The aim was a band gap of 0.49 eV for MgZnCdO3 (P3m1), to within 0.01 eV, by adjusting the strain along [0001] under uniaxial stress. The calculations used revPBE+D3 in GPAW 26.7.0. Runs are possible at 0, +1.5, +3 and +4.5 % and at no other settings.

At 0 %, the calculation gives 0.62 eV.

An extreme setting was used first, and the value it produced is too high. The remaining options are all on one side, so the next run is at +3 %, with the result 0.54 eV.

A straight line through the last two runs reaches the target at about +4.9 %. The nearest available setting is +4.5 %, which gave 0.49 eV.

With the result inside the tolerance, the search stops at this point.